The following runs, performed with PBE in VASP, seek the share of Al replaced by Ga that brings the density of AlP (zinc blende) to 2.290 g/cm³, with a tolerance of 0.090 g/cm³. Calculations are available only at the following settings: 0, 25, 50, 75 and 100 %.

A first calculation at 75 % returns 3.584 g/cm³. This is above the target. Since a single run does not show which direction to take, a second run is made at 25 %. It gives 2.732 g/cm³. The last step moved the value in the right direction but not far enough, so the next run is made further on, at 0 %. It gives 2.307 g/cm³. The deviation from the target is within the tolerance, and the search stops here.

The table that follows gathers all of the runs described above, in their original order.

| share replaced (%) | density (g/cm³) |
|---|---|
| 75 | 3.584 |
| 25 | 2.732 |
| 0 | 2.307 |